Which of the crystals that contain copper reaches a target band gap

The aim is to find, among 16 crystals that contain copper, a crystal with a band gap of 1.26 eV within 0.10 eV. Candidates are calculated one after another with HSE06 in VASP 6.6.1. These calculations start from structures that had already been relaxed with PBEsol.

The known values of the mean atomic mass for all candidates are as follows.

```
candidate      structure  mean atomic mass (u)
KCuH2O2               Pm                    23
ZnCoCu4Pb2Se8       Amm2                    89
TaNbCu6Se8         P-42m                    80
CuBTe2             I-42d                    82
FeCu2SnS4           Fmm2                    54
YInCu2O4            C2/m                    49
CdCu2GeTe4          Fmm2                   103
CuSbS2              Pnma                    62
CaCuBi              Pnma                   104
InCuSi2O6           C2/c                    33
Cu3Bi              Fm-3m                   100
HfTlCu3Se4         P-43m                    99
Cu2AgI3            I-4m2                   103
AlCuS2             I-42d                    39
CaCu2GeTe4         I-42m                    94
Cu5PS4Cl2           Amm2                    46
```

The choice here is guided by earlier results for crystals that contain copper: a higher mean atomic mass mostly comes with a smaller band gap.

1. The search begins with CaCuBi. Its band gap is 0.00 eV.
2. Since the value is too low, we turn to CuSbS2, with a lower mean atomic mass of 62 u. The result is 1.51 eV.
3. This is too high, so a crystal with a higher mean atomic mass is tried next: TaNbCu6Se8, whose mean atomic mass is 80 u. It gives 2.30 eV.
4. The result for TaNbCu6Se8 moved away from the target, against the rule of thumb, so the mean atomic mass does not account for everything. The search goes on. Since the value is too high, we turn to CdCu2GeTe4, with a higher mean atomic mass of 103 u. The result is 0.63 eV.
5. A linear estimate based on the last two results points to a mean atomic mass of about 94 u, and CaCu2GeTe4, the nearest remaining candidate at 94 u, yields 1.26 eV.

The result is close enough to 1.26 eV, so this crystal is the one the search was looking for.